Setting the volume per atom of K2Mn2O3 (P2_1/c) by adjustment of biaxial strain in the (100) plane

Calculations with PBE in VASP are used to find the biaxial strain in the (100) plane that brings the volume per atom of K2Mn2O3 (P2_1/c) to 16.468 Å³ within 0.020 Å³. Calculations are available only at the following settings: -2.25, -1.5, -0.75 and 0 %.

At 0 %, the initial run gives 16.591 Å³. At this stage the result is too high. It is known that stretching a crystal usually gives it more volume. The search therefore moves to −0.75 %, where the value is 16.473 Å³. This is within the tolerance of the target, and the search ends.